Which of 12 crystals that contain lithium reaches a minimum direct gap of 2.4 eV, within 0.2 eV? WC calculations in Quantum ESPRESSO test one candidate at a time. All crystal structures had been relaxed with another method, PBEsol, before these runs.

Known mean atomic mass of the candidates:

\begin{tabular}{lrr}
\hline
candidate & structure & mean atomic mass (u) \\
\hline
LiHgPO4 & Pnma & 43 \\
Li2NbAsO6 & R3 & 28 \\
K3Li3AsP & R3m & 31 \\
LiNbO3 & R3c & 30 \\
Li2YBiS4 & C2/m & 55 \\
Li8ZrO6 & R-3 & 16 \\
NaLiAs2Se4 & Cm & 62 \\
LiMg2AlSe4 & I-42m & 50 \\
Li2TaSbO6 & R-3 & 41 \\
LiC & Immm & 9 \\
LiGeBO4 & I-4 & 22 \\
LiAg3O2 & Ibam & 60 \\
\hline
\end{tabular}

Since a higher mean atomic mass has mostly meant a smaller minimum direct gap for crystals that contain lithium in earlier results, the next candidate is picked by its mean atomic mass.

LiNbO3 comes first. Its minimum direct gap is 3.5 eV.

The result is too high. Next comes Li2TaSbO6, whose mean atomic mass is higher (41 u). It gives 3.4 eV.

This is too high. The next candidate should have a higher mean atomic mass. Li2YBiS4, at 55 u, gives 2.4 eV.

This crystal fits the target, so the search stops here.